## Target minimum direct gap within crystals that contain tin

The question is which of 12 crystals that contain tin reaches a minimum direct gap of 1.2 eV, within 0.1 eV. Candidates are calculated one after another using PBEsol in VASP 6.6.1. Formation energy of each candidate, from earlier calculations:

| candidate | formation energy (eV/atom) |
|---|---|
| Si2Sn (I-4m2) | 0.1378 |
| LiInSn2O6 (Pmm2) | -1.5833 |
| Ge3SnO8 (R-3) | -1.6264 |
| BaCaTiSnO6 (I-4) | -2.7700 |
| La2ZnSnO6 (Fm-3m) | -2.4518 |
| HfSiSnO6 (P1) | -2.5586 |
| LiSnBO4 (I-4) | -2.0663 |
| SnSeS (Imma) | -0.3832 |
| Sc2SnPbO6 (Pmm2) | -2.0753 |
| Ge2SnS3 (P3m1) | -0.3234 |
| Mg4SnSe3S2 (R-3m) | -1.1400 |
| SiGe5Sn3C9 (P31m) | 0.5051 |

Guide for the choice: in earlier results for crystals that contain tin, formation energy and minimum direct gap mostly move in opposite directions, a higher formation energy with a smaller minimum direct gap.

The search begins with LiInSn2O6, whose minimum direct gap is 0.9 eV.

Since the value is too low, Sc2SnPbO6 is tried next for its lower formation energy of -2.0753 eV/atom. It gives 1.3 eV.

The search ends here, with this crystal as the answer.